For Mo (bcc), the share of Mo replaced by In was sought at which the volume per atom equalled 24.687 Å³ to within 0.600 Å³. The volume per atom was calculated with PBE using the unnamed code. No settings other than 0, 12.5, 50, 87.5 and 100 % could be used for the runs.

The first run, at 50 %, gave 18.195 Å³.

The result fell short of the target. With only one run, the direction of change was not yet known, so a further run was made at 0 %, which gave 15.784 Å³.

The last step had gone in the wrong direction, so the next run was made on the other side, at 87.5 %. It gave 24.305 Å³.

As this was within the tolerance, the search stopped at that point.

The runs described above are listed below in the order in which they were made.

\begin{tabular}{lr}
\hline
share replaced (\%) & volume per atom (Å³) \\
\hline
50 & 18.195 \\
0 & 15.784 \\
87.5 & 24.305 \\
\hline
\end{tabular}